Which of these 11 crystals of three elements has an elastic constant C33 of 421 GPa, to within 10 GPa? We find out by calculating candidates one after another with MACE-MPA-0 in MACE.

For each candidate, the volume per atom from earlier calculations is listed below.

| candidate | structure | volume per atom (Å³) |
|---|---|---|
| Hf4Al3C6 | P6_3/mmc | 12.079 |
| VMnFe4 | P-6m2 | 11.964 |
| CoNiRu | P3m1 | 12.194 |
| CrMoB2 | I-4m2 | 9.432 |
| Ni3RuSi8 | P4/mmm | 13.864 |
| HfMoC | P3m1 | 13.665 |
| HgSiN2 | P3m1 | 12.520 |
| Ge2SeS | R-3m | 21.442 |
| Si3Ge3N8 | R3 | 10.726 |
| ScZr3Al12 | P4mm | 17.212 |
| AuSbO2 | R-3m | 17.680 |

Earlier results for crystals of three elements show that a larger volume per atom mostly goes with a lower elastic constant C33. We use that to guide the choice.

We start with CrMoB2. Its elastic constant C33 is 528 GPa. Above target, so on to CoNiRu, where the volume per atom is larger (12.194 Å³). It gives 395 GPa. The straight line through the two most recent results hits the target at about 11.654 Å³ in volume per atom. Nearest remaining is VMnFe4, at 11.964 Å³, giving 227 GPa. The result for VMnFe4 goes the opposite way from what the rule of thumb suggests. Clearly more than volume per atom is at play here. We keep going. Since the value is too low, we try Si3Ge3N8, which has a smaller volume per atom of 10.726 Å³. Result: 428 GPa. This crystal fits the requirement, which wraps up the search after four runs.